# The maximum zone-centre phonon frequency without LO shift of crystals that contain hafnium and the search for a match

Calculations with PET-OMat-S, run in UPET 0.3.1, are used here to find which of 14 crystals that contain hafnium has a maximum zone-centre phonon frequency without LO shift of 697.04 cm⁻¹, within a tolerance of 30.00 cm⁻¹, testing one candidate at a time.

For each of the candidates, the mean nearest-neighbour distance is known from previous calculations:

| candidate | mean nearest-neighbour distance (Å) |
|---|---|
| HfSiGe2O8 (I-4) | 1.79 |
| HfO2 (Pa-3) | 2.11 |
| Sr2HfSnO6 (Fm-3m) | 2.23 |
| Hf2SiC (R-3m) | 2.41 |
| SrHfSb2Se2 (P4mm) | 2.89 |
| Hf4TiSi5 (Immm) | 2.63 |
| HfVSi (half-Heusler) | 2.65 |
| HfAu2 (I4/mmm) | 2.91 |
| HfNi2SnO6 (R3) | 2.05 |
| Hf4Ti3C3N4 (I4mm) | 2.17 |
| ZrHfInC (P-6m2) | 2.51 |
| ZrHf2CN2 (I4/mmm) | 2.28 |
| Hf2Si2Ge3C (Amm2) | 2.21 |
| HfTaNb2C4 (R3m) | 2.25 |

In earlier results for crystals that contain hafnium, the mean nearest-neighbour distance and the maximum zone-centre phonon frequency without LO shift have mostly moved in opposite directions, so that a larger mean nearest-neighbour distance meant a lower maximum zone-centre phonon frequency without LO shift. The search follows this trend. The calculation for Hf2Si2Ge3C, the first candidate, gives 754.59 cm⁻¹. The result is above the target. Turning to a crystal with a larger mean nearest-neighbour distance, we pick ZrHf2CN2 (2.28 Å) and get 575.18 cm⁻¹. A straight line through the last two results puts the target at a mean nearest-neighbour distance of about 2.23 Å. Of the candidates left, Sr2HfSnO6 comes nearest (2.23 Å), and it gives 813.35 cm⁻¹. The last result lies above the target, which calls for a larger mean nearest-neighbour distance. The candidate HfTaNb2C4, at 2.25 Å, yields 668.44 cm⁻¹. The value now falls within the accepted range around the target, so this is the crystal the search was after.